This section seeks, among 10 crystals of space group P-3m1 that contain oxygen, one whose volume per atom is 8.48 Å³ within 0.30 Å³. Each candidate is calculated in turn with rev-vdW-DF2 in VASP 6.6.1. Already known for all candidates, the mean atomic mass is collected in the table below.

| candidate | mean atomic mass (u) |
|---|---|
| ZrW2O8 | 53 |
| Sc2CdSnO6 | 42 |
| MoO2 | 43 |
| In2Ge2O5 | 51 |
| Cd2Sb2O5 | 61 |
| Zn3H4O5 | 23 |
| Zn2Sb2O5 | 50 |
| MnH2O2 | 18 |
| Hg2Sb2O5 | 81 |
| PtH2O2 | 46 |

For crystals of space group P-3m1 that contain oxygen, earlier results indicate that a higher mean atomic mass usually comes with a larger volume per atom. The search uses this as a guide.

1. First, Cd2Sb2O5 is calculated, giving a volume per atom of 14.75 Å³.
2. Too high a result points to a lower mean atomic mass, and Zn3H4O5, at 23 u, is calculated next, yielding 8.58 Å³.

Since the result is close enough to the target of 8.48 Å³, this is the crystal sought, found after two runs.